We ask which of 12 crystals that contain tellurium has a maximum zone-centre phonon frequency without LO shift of 343 cm⁻¹, within 20 cm⁻¹, and calculate the maximum zone-centre phonon frequency without LO shift one candidate at a time with rVV10 in the unnamed code. From earlier calculations, the volume per atom of each candidate is known:

\begin{tabular}{lrr}
\hline
candidate & structure & volume per atom (Å³) \\
\hline
ScSbTe2Se & R3m & 30.307 \\
MoTe2 & P6\_3/mmc & 26.586 \\
Pt2TeSe2S & P3m1 & 22.191 \\
TeC & P2\_13 & 21.104 \\
In2GeBi2Te7 & P-3m1 & 33.362 \\
TeH3C4 & P2\_1/c & 13.348 \\
Sn3TeSe8 & R-3m & 27.811 \\
GeSnTe2 & Pmn2\_1 & 31.994 \\
MoTeSe & P-6m2 & 23.820 \\
PbAs2Te2O2 & R-3m & 22.073 \\
Y2Ge2Te5 & P-3m1 & 32.195 \\
PdPtTe4O10 & P-1 & 15.256 \\
\hline
\end{tabular}

Among crystals that contain tellurium, a larger volume per atom mostly goes with a lower maximum zone-centre phonon frequency without LO shift, according to earlier results. The search uses this to pick the next candidate. For GeSnTe2, the first candidate, we obtain a maximum zone-centre phonon frequency without LO shift of 164 cm⁻¹. The value falls short, so we move to ScSbTe2Se, with a smaller volume per atom of 30.307 Å³. It returns 231 cm⁻¹. A linear estimate from the last two results suggests a volume per atom of about 27.487 Å³. Among those left, Sn3TeSe8 is closest with 27.811 Å³. Its result is 222 cm⁻¹. Contrary to the rule of thumb, Sn3TeSe8 takes the value further from the target. The volume per atom alone does not decide the outcome, and we continue. Since the value lies below the target, we choose a smaller volume per atom and calculate MoTe2 (26.586 Å³), which gives 273 cm⁻¹. From a linear estimate, the target lies at a volume per atom of about 24.905 Å³. Among the candidates left, MoTeSe is closest with 23.820 Å³, giving 316 cm⁻¹. A linear estimate from the last two results suggests a volume per atom of about 22.083 Å³. Among those left, PbAs2Te2O2 is nearest, at 22.073 Å³. Its result is 326 cm⁻¹. With this result the search finds its crystal and stops after six runs.